## Finding the strain along [001] under uniaxial stress at which Al6Co2Ni3Cu (Cm) reaches a target mean nearest-neighbour distance

For Al6Co2Ni3Cu (Cm), the aim is to find the strain along [001] under uniaxial stress at which the mean nearest-neighbour distance comes to 2.440 Å, within 0.003 Å, using PET-OMat-S calculations in UPET 0.3.1. Within this work, runs are possible at -4.5, -3, -1.5 and 0 % and at no other settings.

First, 0 % is tried, giving 2.468 Å. It is known that stretching a crystal usually moves its atoms apart. With the present value too high, the next run therefore uses −1.5 %, which yields 2.457 Å. From a straight line through the last two points, about −3.8 % should reach the target. Running at the nearest setting, −4.5 %, gives 2.417 Å. A straight line through the last two runs reaches the target at about −2.8 %. The nearest available setting is −3 %, and it gives 2.438 Å. With this value inside the tolerance, the search is complete after four runs.